The goal is to find, among 14 crystals that contain molybdenum, a crystal whose volume per atom is 17.11 Å³ to within 0.50 Å³. The volume per atom was computed with LDA in SIESTA, candidate by candidate. The mean atomic mass is already known for every candidate:

```
candidate     structure  mean atomic mass (u)
AgPt2IrMo4         Pmm2                 134.3
Mo2Te3Se          P-6m2                 108.9
PtMoSe4            P3m1                 101.2
MoC2             P6_222                  40.0
W3MoO12             R-3                  52.5
WMo3Te7S             Pm                 116.4
TaNbMo2As8           Cm                  88.8
Ta5MoC3N3          P3m1                  89.9
ZrMoN2            P-6m2                  53.8
Ni6MoSn          P2_1/m                  70.9
MoSb            WC type                 108.9
HfMo2       cubic Laves                 123.5
TaMoTe2Se2        P-6m2                 115.0
Mo4N3            I4/mmm                  60.8
```

Looking at earlier results for crystals that contain molybdenum, those with a higher mean atomic mass tend to have a larger volume per atom. I used that to pick candidates.

ZrMoN2 comes first, at 10.61 Å³. That's too low, so next is a crystal with a higher mean atomic mass: Ta5MoC3N3, at 89.9 u. It gives 10.37 Å³. Ta5MoC3N3 went in the opposite direction to what the mean atomic mass suggested, so the mean atomic mass is only a rough guide. Since the result is below the target, I picked a crystal with a higher mean atomic mass, HfMo2 with 123.5 u, and got 17.19 Å³. This crystal fits 17.11 Å³, which means the search is over after three runs.